**BiSbTe3 (single layer): finding the strain along the line at right angles to a shortest lattice vector under uniaxial stress that gives a chosen band gap**

The task is to find the strain along the line at right angles to a shortest lattice vector under uniaxial stress that gives BiSbTe3 (single layer) a band gap of 0.762 eV, to within 0.005 eV. The band gap is calculated with PBEsol in VASP. Calculations can be run only at the settings -1.5, -0.75, 0, +0.75 and +1.5 %.

We begin at 0 %. The result is 0.776 eV. This is too high. One run does not show which way to go, so a second run follows at −0.75 %. It gives 0.803 eV. That step took the result in the wrong direction. At +1.5 %, on the opposite side, the value is 0.693 eV. The target lies between the results at 0 % and +1.5 %. The next run is therefore at +0.75 %, between the two, and gives 0.752 eV. The settings 0 % and +0.75 % are neighbours in the list of those available. The target of 0.762 eV lies between their results. Neither result falls within the tolerance. The closer of the two is +0.75 %, with 0.752 eV. A straight line between the two results reaches the target at about +0.44 %.